## Finding the strain along [010] under uniaxial stress that gives Ti3MoN2 (Imm2) a target volume per atom

At which strain along [010] under uniaxial stress does the volume per atom of Ti3MoN2 (Imm2) come to 12.02 Å³, within 0.01 Å³? Calculations with PET-OMAD-S in UPET 0.3.1 answer the question. For this question, the data set offers runs at -1.5, -0.75, 0, +0.75 and +1.5 % and nowhere else.

The first run, at 0 %, gives 12.07 Å³. So far the result is too high. Because stretching a crystal usually gives it more volume, the next run uses -0.75 % and obtains 12.02 Å³. That matches the target of 12.02 Å³ within the tolerance, and the search ends after two runs.